# Searching films with (11-20) faces for a target surface energy

The target is a surface energy of 0.618 J/m², with a tolerance of 0.080 J/m². We compute candidates from 10 films with (11-20) faces one after the other, using PBE in VASP 6.6.1.

For each candidate, the mean nearest-neighbour distance is known from earlier calculations. The table lists these values.

| candidate | crystal structure | film | mean nearest-neighbour distance (Å) |
|---|---|---|---|
| CoNiPt2Si2(11-20) | R3m | 7.7 Å | 2.29 |
| MgAl2N2(11-20) | R-3m | 6.1 Å | 1.91 |
| MgZrN2(11-20) | R-3m | 6.4 Å | 2.07 |
| Zn3Cd2TeS4(11-20) | R3m | 8.1 Å | 2.39 |
| Mg4CdS5(11-20) | R3m | 6.1 Å | 2.41 |
| NaCrSe2(11-20) | R-3m | 5.7 Å | 2.59 |
| HfMoC(11-20) | P3m1 | 7.8 Å | 2.10 |
| BeTe(11-20) | wurtzite | 14.0 Å | 2.42 |
| PdTeSe(11-20) | P3m1 | 5.9 Å | 2.55 |
| HgCdTe2(11-20) | R3m | 4.7 Å | 2.79 |

Among films with (11-20) faces, a larger mean nearest-neighbour distance has mostly gone together with a lower surface energy in earlier results, and the search makes use of this. Candidate one is MgZrN2(11-20), which yields 2.212 J/m². The result lies above the target. We move to a larger mean nearest-neighbour distance and choose NaCrSe2(11-20) (2.59 Å), which yields 0.652 J/m². That is within the tolerance, so the search has found its crystal.